### Targeting a given defect formation energy within gallium vacancies in crystals that contain oxygen

Among 10 gallium vacancies in crystals that contain oxygen, we seek one whose defect formation energy is 8.445 eV within 0.040 eV, calculating candidates one by one with MACE-MPA-0+D3(BJ) in MACE. For each candidate, the outward shift of the neighbours is known from earlier calculations and appears in the following table.

| candidate | crystal structure | defect | mean outward shift of neighbours (Å) |
|---|---|---|---|
| InGaZnO4 | R3m | Ga vacancy, cell of 27 atoms | 0.19 |
| Ga2O3 | R-3c | Ga vacancy, cell of 39 atoms | 0.12 |
| AlGaCu2O4 | P2/m | Ga vacancy, cell of 31 atoms | 0.16 |
| AlGaO3 | R-3 | Ga vacancy, cell of 39 atoms | 0.11 |
| ScAlGaInO6 | R3 | Ga vacancy, cell of 39 atoms | 0.18 |
| AlGa3O6 | R3 | Ga vacancy (site 2 of 3), cell of 39 atoms | 0.10 |
| Ga4GeO8 | C2/m | Ga vacancy (6-fold site), cell of 25 atoms | 0.15 |
| Mg2AlGa3O8 | Cm | Ga vacancy (4-fold site), cell of 27 atoms | 0.20 |
| AlGa2InO6 | R3 | Ga vacancy (site 2 of 2), cell of 39 atoms | 0.16 |
| GaInO3 | R-3 | Ga vacancy, cell of 39 atoms | 0.17 |

Within gallium vacancies in crystals that contain oxygen, those with a larger outward shift of the neighbours have mostly shown a lower defect formation energy in earlier results, and the selection follows this rule.

1. For the Ga vacancy in AlGa3O6, the first candidate, the result is 9.471 eV.
2. A value that is too high calls for a larger outward shift of the neighbours, so the Ga vacancy in Ga2O3, whose outward shift of the neighbours is 0.12 Å, is calculated next, giving 9.526 eV.
3. The step to the Ga vacancy in Ga2O3 led away from the target, against the rule of thumb, so the outward shift of the neighbours cannot be the whole story. The search carries on. With the result above the target, the search moves to a larger outward shift of the neighbours and takes the Ga vacancy in Ga4GeO8 (0.15 Å), which gives 9.963 eV.
4. The result for the Ga vacancy in Ga4GeO8 moved away from the target, against the rule of thumb, so the outward shift of the neighbours is not all that matters. The search continues. With the result above the target, the search moves to a larger outward shift of the neighbours and takes the Ga vacancy in InGaZnO4 (0.19 Å), which gives 8.425 eV.

The search therefore ends here, with this crystal as the one sought.